**Finding a crystal with a set longitudinal speed of sound among crystals of four elements**

Our task is to find, among 12 crystals of four elements, a crystal whose longitudinal speed of sound is 4.597 km/s, within 0.200 km/s. Each candidate is calculated in turn with PET-OMat-S, using UPET. We start from values of mean nearest-neighbour distance that were already calculated for every candidate:

| candidate | mean nearest-neighbour distance (Å) |
|---|---|
| ZnPb2Te2Se (I4/mmm) | 2.7189 |
| AlGa2B3N6 (P31m) | 1.6584 |
| NiIr2RuSi8 (Cmmm) | 2.4092 |
| ZnIn2SeS3 (Cm) | 2.4326 |
| Li2Ga2SiGe (P-4m2) | 2.5644 |
| Ti2V2PdSi3 (Pmmm) | 2.5794 |
| Y3V3Tl2C2 (P-4m2) | 2.3952 |
| Ga2InBAs4 (P3m1) | 2.3679 |
| NiPdPt2Ge4 (Pm) | 2.4715 |
| Ti4NiPt3Ge4 (R3m) | 2.5292 |
| Cs2AgSbBr6 (Fm-3m) | 3.0703 |
| Zr2HfVN4 (C2/m) | 2.2110 |

We let earlier results for crystals of four elements guide the choice. In those, a larger mean nearest-neighbour distance mostly came with a lower longitudinal speed of sound.

1. The search opens with ZnIn2SeS3. Its longitudinal speed of sound is 3.880 km/s.
2. This is too low, so we turn to a crystal with a smaller mean nearest-neighbour distance: Y3V3Tl2C2, whose mean nearest-neighbour distance is 2.3952 Å. It gives 4.562 km/s.

This crystal meets the requirement, which completes the search.